Aim: a crystal among 14 crystals of space group I-42m with a maximum zone-centre phonon frequency without LO shift of 156 cm⁻¹, within 20 cm⁻¹. Method: PET-OMat-S in UPET, one candidate at a time.

For each candidate the volume per atom is available from earlier calculations and is listed here.

| candidate | volume per atom (Å³) |
|---|---|
| NaLaHf2O6 | 13.5 |
| Ga2TlCuTe4 | 34.0 |
| Li3PO4 | 9.9 |
| LaScAl2O6 | 10.4 |
| Mg2AlCuSe4 | 24.5 |
| Zr2HfSnO8 | 11.6 |
| AlAgHg2S4 | 24.2 |
| Mg2AlCuTe4 | 31.1 |
| Mg2AlCuS4 | 20.8 |
| ZnAu2SnSe4 | 27.0 |
| ZnCu2GeTe4 | 28.0 |
| Re3P | 14.2 |
| Zr2HfNbO8 | 11.3 |
| LaLuAl2O6 | 10.6 |

I guide the choice by a trend seen in earlier results for crystals of space group I-42m: those with a larger volume per atom mostly have a lower maximum zone-centre phonon frequency without LO shift.

I start with Li3PO4. Its maximum zone-centre phonon frequency without LO shift comes out as 964 cm⁻¹. The value is above the target. I move to Ga2TlCuTe4, whose volume per atom is larger (34.0 Å³), and obtain 166 cm⁻¹. That matches the target of 156 cm⁻¹ within the tolerance, and I stop after two runs.